**Search among crystals of 5 elements for a crystal with a given formation energy**

Candidates from 13 crystals of 5 elements are calculated one by one with r2SCAN in VASP 6.6.1 until one has a formation energy of -1.669 eV/atom within 0.070 eV/atom. For all candidates, the mean atomic mass is known beforehand and listed below.

```
candidate       structure  mean atomic mass (u)
ZnBeCdHgS4             Cm                  64.5
GaInH6N2F6             Cm                  20.8
Cd5Hg3Te6SeS           P1                 127.5
BaAg2GeSeS3            Cm                  75.1
ZnAl2In2CdO8         Imm2                  42.1
Hg2GeSnAs2P2           C2                 100.5
Cu2HgSnSeS3            Cm                  77.7
Al3InCu2Au2Te8         C2                 108.6
ZnAgAuGeTe4            P2                 119.2
RbKInCuCl6           R-3m                  51.6
Co2Cu3IrWMo            Pm                  97.6
Na2Co4CuAgO8          P-1                  36.3
Cs2K3CuTeO2         P-4m2                  67.4
```

Since earlier results for crystals of 5 elements show that a higher mean atomic mass mostly goes with a higher formation energy, the choice follows this trend. First, Hg2GeSnAs2P2 is calculated, giving -0.004 eV/atom. Being too high, the result calls for a lower mean atomic mass. GaInH6N2F6, with 20.8 u, gives -1.689 eV/atom. This crystal matches the target of -1.669 eV/atom within tolerance and is the one sought, found after two runs.